The aim is to find the uniaxial strain along z at which the energy above the undeformed crystal of ZnGeP2 (chalcopyrite) reaches 1.7 meV/atom, to within 0.4 meV/atom. This is answered with PBEsol calculations in the unnamed plane-wave code. Only the settings -3, -2.25, -1.5 and -0.75 % are available for these runs.

The search begins at -0.75 %, where the value is 0.4 meV/atom. It is known that the energy rises as the crystal is deformed further. With the present value too low, the search therefore moves to -1.5 %, which returns 1.8 meV/atom. This falls within tolerance, so the search is complete after two runs.